**Searching among crystals of four elements for a target effective hole mass**

Which of 8 crystals of four elements has an effective hole mass of 1.0 mₑ, within 0.1 mₑ? The effective hole mass is calculated for one candidate at a time with PBE+U in Quantum ESPRESSO 7.5. Relaxation of the crystal structures had been carried out earlier, with PBEsol. Earlier calculations provide the band gap for every candidate. These values are collected below.

```json
[
  {"candidate": "TiSi2SnO8", "structure": "Immm", "band gap (eV)": 2.5},
  {"candidate": "NaSbSeO", "structure": "R3m", "band gap (eV)": 1.3},
  {"candidate": "Si2SnCO8", "structure": "Immm", "band gap (eV)": 2.7},
  {"candidate": "HfTiPb2O6", "structure": "P4/mmm", "band gap (eV)": 2.4},
  {"candidate": "CuSbSeO", "structure": "R3m", "band gap (eV)": 0.5},
  {"candidate": "ScZnAlO4", "structure": "R3m", "band gap (eV)": 3.6},
  {"candidate": "AlFeBi2O6", "structure": "R3", "band gap (eV)": 2.1},
  {"candidate": "HfSi2SnO8", "structure": "Immm", "band gap (eV)": 2.6}
]
```

Earlier results for crystals of four elements show that those with a larger band gap mostly have a larger effective hole mass. This tendency guides the choice among the candidates.

Starting with CuSbSeO, we obtain an effective hole mass of 0.4 mₑ.

The value falls short of the target, so we turn to a larger band gap and calculate AlFeBi2O6 (2.1 eV), which yields 1.8 mₑ.

A straight line through the last two results puts the target at a band gap of about 1.2 eV. Of the crystals left, NaSbSeO comes nearest, with 1.3 eV, and gives 1.0 mₑ.

With this result, the crystal sought has been found, after three runs in total.